Which of 11 films with (010) faces that contain oxygen has an electron affinity of 4.355 eV, within 0.100 eV? Candidates are calculated one by one with LAK in VASP. Structures come from an earlier relaxation with PBE.

Known from earlier calculations, the band gap values of the candidates are as follows.

| candidate | crystal structure | film | band gap (eV) |
|---|---|---|---|
| HfTiO4(010) | P2_1/m | 7.3 Å | 4.0 |
| MgSn2O3(010) | P2_1/m | 4.0 Å | 2.8 |
| ZrTiO4(010) | P2_12_12 | 10.3 Å | 3.3 |
| Ta2O5(010) | Cmmm | 19.7 Å | 1.5 |
| ZrHfO4(010) | P2_1/m | 7.2 Å | 4.1 |
| SnO2(010) | – | 12 Å, O at the surface | 1.5 |
| TiO2(010) | Pnma | 9.4 Å | 3.5 |
| SiGeO4(010) | Cmmm | 15.5 Å | 2.8 |
| MgHf2O5(010) | Cmcm | 10.3 Å | 3.9 |
| Sn2SO3(010) | – | 12 Å, S at the surface | 0.4 |
| MgV2O6(010) | C2/m | 6.9 Å | 3.2 |

For films with (010) faces that contain oxygen, a larger band gap has mostly come with a smaller electron affinity in earlier results, and the choice uses this. A first run on ZrTiO4(010) returns an electron affinity of 3.778 eV. The last result is below the target, so the search moves to a smaller band gap. MgSn2O3(010), with 2.8 eV, gives 2.256 eV. The result for MgSn2O3(010) moved away from the target, against the rule of thumb. Band gap is not all that counts. To bring the value up, the next candidate has a smaller band gap: Ta2O5(010) (1.5 eV). It returns 4.401 eV. This is the crystal that was looked for.